### Finding the pressure that gives ThFe2 (cubic Laves) its wanted mean nearest-neighbour distance

This search targets a mean nearest-neighbour distance of 2.741 Å, within 0.004 Å, for ThFe2 (cubic Laves). The variable is the pressure, and MACE-MPA-0 calculations in MACE 0.3.16 supply each value. Only the settings 0, 3, 6, 9 and 12 GPa enter the calculations, so the answer must come from among them.

The search starts at 12 GPa, where the result is 2.688 Å. The value so far is too low. Since pressure usually brings the atoms closer together, the search moves to 9 GPa, which gives 2.704 Å. Drawing a straight line through the two latest results puts the target near 2.1 GPa. At 3 GPa, the closest setting on offer, the result is 2.739 Å. This is within the tolerance of the target value, so the search ends.